We sought the biaxial strain in the (001) plane at which the volume per atom of YSc3Al2N6 (C2) reaches 10.76 Å³, within 0.03 Å³. The volume per atom was calculated with MACE-MPA-0 in MACE 0.3.16. Only -2, -1, 0, +1 and +2 % are available as settings for the runs.

The run at +1 % gives 11.26 Å³. The current result is too high. Because stretching a crystal usually gives it more volume, the search moved to 0 %, which gave 11.09 Å³. The linear estimate is −1.9 %. The nearest setting we can use is −2 %. It gives 10.75 Å³. This meets the target within the tolerance. The search required three runs.